The question is which of 12 films that contain potassium has an ionisation energy of 4.071 eV, within 0.200 eV. The ionisation energy is calculated for one candidate at a time with PBE in Quantum ESPRESSO.

Earlier calculations provide the band gap for all candidates, listed here.

```
candidate       crystal structure                   film  band gap (eV)
K2HCl(11-20)                 R-3m                  8.6 Å           2.96
KAlF4(100)                      –  7 Å, F at the surface           6.37
K2BrCl(11-20)                R-3m                  9.2 Å           3.99
CsKSnCl6(110)               F-43m                 14.9 Å           2.58
K5BrCl4(11-20)               R-3m                  4.6 Å           4.25
KMgAs(100)                 P4/nmm                 11.4 Å           0.82
KYF4(11-20)                  R-3m                  8.1 Å           6.38
KNaGeF6(110)                F-43m                  5.9 Å           5.54
KSClO3(001)                     –  7 Å, S at the surface           2.17
CsK3Cl4(11-20)               R-3m                  4.6 Å           4.52
KSb(010)                   P2_1/c                  7.1 Å           0.22
K4BeAsP(11-20)                R3m                  5.7 Å           0.52
```

For films that contain potassium, those whose band gap is larger have mostly had an ionisation energy that is higher as well, according to earlier results. That guides which candidate comes next.

1. Starting with CsK3Cl4(11-20), the ionisation energy is 5.944 eV.
2. Too high, so I pick K2HCl(11-20), whose band gap is smaller at 2.96 eV. Its result is 4.022 eV.

The search is complete after two runs, since this crystal is the one that was looked for.